**Thickness of a film with (110) faces as a means of setting the minimum direct gap of AlAgTe2 (I-42d)**

For AlAgTe2 (I-42d), the question is which thickness of a film with (110) faces brings the minimum direct gap to 1.583 eV, within 0.040 eV. This is answered by calculations with PBEsol+D3(BJ) in SIESTA. The crystal structures had been relaxed with LDA before these calculations. Runs are limited to 6.6, 8.8, 11 and 13.2 Å, and no intermediate settings are available.

A first calculation is made at 11 Å and gives 1.502 eV. This is too low, and a single run does not show which way to go, so a second run is made at 13.2 Å. It gives 1.591 eV. This value, 1.591 eV at 13.2 Å, meets the target of 1.583 eV, so two runs were sufficient.